### Looking through crystals of space group P2_1/c for a suitable volume per atom

Using UPET 0.3.1 with PET-OMat-S, the volume per atom is calculated for one candidate at a time, to find which of 11 crystals of space group P2_1/c has a value of 17.4 Å³, within 0.3 Å³. For every candidate, the mean atomic mass is already available, as shown below.

| candidate | mean atomic mass (u) |
|---|---|
| ScOF | 26.7 |
| CoP2 | 40.3 |
| CoSb2 | 100.8 |
| ZrO2 | 41.1 |
| TiCo2NiSi2 | 46.8 |
| CoAs2 | 69.6 |
| MoO3 | 36.0 |
| NaSb | 72.4 |
| LaTaO4 | 64.0 |
| TiSiO4 | 23.3 |
| FeAsS | 54.3 |

Earlier results for crystals of space group P2_1/c show that those with a higher mean atomic mass mostly also have a larger volume per atom. This was used to guide the choice of candidates.

ZrO2 is calculated first, with a result of 12.0 Å³.

Since the result is below the target, a crystal with a higher mean atomic mass is chosen next. This is LaTaO4, whose mean atomic mass is 64.0 u, and it gives 13.9 Å³.

The value is too low. The next choice is therefore NaSb, which has a higher mean atomic mass of 72.4 u, and its result is 30.6 Å³.

A straight line through the two latest results points to a mean atomic mass near 65.8 u. The remaining candidate closest to this is CoAs2 (69.6 u). The calculation yields 15.7 Å³.

Since no untried candidate has a mean atomic mass between 69.6 u and 72.4 u, which is where the results and the search rule place the wanted crystal, the search ends without a result. CoAs2 came closest, with 15.7 Å³.